Density of NiCu7Ag2Pt2 (Pmmm) as a function of pressure

Goal: find the pressure at which the density of NiCu7Ag2Pt2 (Pmmm) equals 12.4 g/cm³ to within 0.1 g/cm³. Method: MACE-MPA-0 calculations in MACE. Runs can be done at 0, 4, 8, 12 and 16 GPa, and at no other setting.

We start at 0 GPa. The result is 11.3 g/cm³. At this point the result is too low. It is known that pressure raises the density. Applying this, the next setting is 8 GPa, and the run gives 11.9 g/cm³. The linear estimate from the last two runs is about 14.7 GPa. At 16 GPa, the nearest available setting, the result is 12.4 g/cm³. No further runs are needed, because this value is within the tolerance. In total, the search took three runs.